## Cd4TeSeS2 (Amm2): finding the right share of Cd replaced by Hg for a target formation energy

What share of Cd replaced by Hg puts the formation energy of Cd4TeSeS2 (Amm2) at -0.69 eV/atom? Within 0.03 eV/atom is good enough. We try settings one by one with r2SCAN in VASP. The choices are 0, 25, 50, 75 and 100 %. Those are the only settings we can run.

We start at 100 %. That gives -0.18 eV/atom. Too high at the extreme setting. So we can drop that end and look only the other way. 50 % is next. The result is -0.44 eV/atom.

A linear estimate from the last two runs says about 2 %. Closest available is 0 %. It gives -0.70 eV/atom. Close enough to -0.69 eV/atom. We can stop.